Which of 15 crystals that contain gallium has a band gap of 1.542 eV, within 0.070 eV? To find out, we calculate the band gap with PBE in CP2K, one candidate at a time.

The following table gives, for each candidate, the formation energy found in earlier calculations.

| candidate | structure | formation energy (eV/atom) |
|---|---|---|
| AlGa5P5N | Cm | -0.43 |
| AlGa4In3O12 | P-3m1 | -1.77 |
| LiGa2Ru | Heusler | -0.33 |
| Ga8As7P | Cm | -0.37 |
| Ga3Sb2P | P3m1 | -0.20 |
| CsGaTc2O6 | P4/mmm | -1.29 |
| GaTlBi2 | P4/mmm | 0.08 |
| Al2GaAsP2 | I-4m2 | -0.53 |
| GaPt3 | Cu3Au type | -0.43 |
| Al4GaIn2As7 | Imm2 | -0.40 |
| Ga4As3P | R3m | -0.38 |
| La3Ga | Cu3Au type | -0.23 |
| Al4GaInN6 | Pm | -0.97 |
| Al2Ga3P5 | Cm | -0.53 |
| GaIn2As2P | I-4m2 | -0.27 |

Our choice was guided by earlier results for crystals that contain gallium, which show that those with a higher formation energy mostly have a smaller band gap. We start with Ga8As7P. Its band gap is 0.195 eV. We need to bring the value up, so the next crystal should have a lower formation energy. We pick CsGaTc2O6 (-1.29 eV/atom) and get 0.000 eV. With CsGaTc2O6, the value went the wrong way, contrary to what the rule of thumb suggests. Evidently the formation energy alone does not decide the outcome. We carry on. We need to bring the value up, so the next crystal should have a lower formation energy. We pick AlGa4In3O12 (-1.77 eV/atom) and get 1.571 eV. The crystal AlGa4In3O12 meets the target with 1.571 eV, after three runs.